**Tuning the strain normal to the plane of GaIn4Sb4P (Cm) by biaxial strain in the (010) plane**

At which biaxial strain in the (010) plane does the strain normal to the plane of GaIn4Sb4P (Cm) come to 1.442 %, to within 0.100 %? This question is addressed through PET-MAD-S 1.6+D3(BJ) calculations carried out in UPET 0.3.1. Calculations can be carried out only at the following settings: -2, -1, +1 and +2 %.

The initial run was made at +2 % and produced -1.421 %. It is established that a crystal that is stretched in a plane usually gets thinner across it. Given that the value so far is too low, the next setting to examine is +1 %, and its result is -0.734 %.

A linear estimate from the last two results places the target at about -2.2 %. The run was made at -2 %, the closest setting available, and yielded 1.485 %. The result is within the tolerance, so no further runs are required.

A summary of every run described above follows, listed in the order in which the runs were completed.

```
strain (%),normal strain (%)
2,-1.421
1,-0.734
-2,1.485
```